The search concerns which of 10 crystals that contain magnesium has a Young's modulus of 53 GPa to within 7 GPa. Candidates are evaluated one by one using r2SCAN in VASP 6.6.1. Earlier calculations provide the mean nearest-neighbour distance of every candidate, and these values are collected below.

```
candidate,structure,mean nearest-neighbour distance (Å)
Mg4SiSnO8,F-43m,1.8675
MgS,P6_3mc,2.4465
Mg4HfSiO8,F-43m,1.8655
Mg3ZnO4,P4/mmm,2.0982
Mg2AlCuTe4,I-42m,2.6663
Mg4AsBr5,P-62m,2.6004
Mg2AlGa3O8,R-3m,1.9485
MgSnPbSe3,P3m1,2.9066
MgCdO2,P4/mmm,2.2659
SrMgSi,P4/nmm,2.9737
```

For crystals that contain magnesium, it is known from earlier results that the Young's modulus is mostly lower where the mean nearest-neighbour distance is larger. This relation is applied when candidates are chosen.

Calculation of the first candidate, Mg2AlGa3O8, gives 235 GPa.

The result lies above the target, and the next candidate is therefore Mg2AlCuTe4, whose mean nearest-neighbour distance is larger at 2.6663 Å. A value of 48 GPa is obtained.

With this value, the target of 53 GPa is reached, and this crystal was taken as the answer after two runs.